### On the biaxial strain in the (100) plane required for a given mean nearest-neighbour distance of SiGeO4 (Cmmm)

Calculations with PBE, performed in SIESTA 5.4.2, are used to determine the biaxial strain in the (100) plane at which SiGeO4 (Cmmm) attains a mean nearest-neighbour distance of 1.8323 Å, to within 0.0006 Å. The set of settings at which calculations were possible is limited to -1, -0.5, 0, +0.5 and +1 %.

Calculated at +1 %, the value is 1.8369 Å. The search has so far produced a value that is too high. As stretching a crystal usually moves its atoms apart, the next run is made at 0 %, which returns 1.8323 Å. The target is thus reached within the tolerance, and the search ends here.